Tuning the band gap of ScIn3O6 (R3) through the biaxial strain in the (0001) plane

For ScIn3O6 (R3), we look for the biaxial strain in the (0001) plane that brings the band gap to 1.890 eV, allowing a tolerance of 0.010 eV. Each run is a PW91 calculation in FLEUR. Before these calculations, the structures were relaxed with a different method, PBE. Only the following settings can be computed: -0.8, 0, +0.8 and +1.6 %.

We begin at -0.8 %, which gives 2.103 eV.

Too high at the first, end-of-range setting. That leaves settings on one side only. The next, 0 %, gives 2.042 eV.

By a linear estimate through the last two runs, the target lies near +1.99 %. The run at +1.6 %, the nearest available setting, gives 1.890 eV.

Since this falls within the tolerance, the search ends after three runs.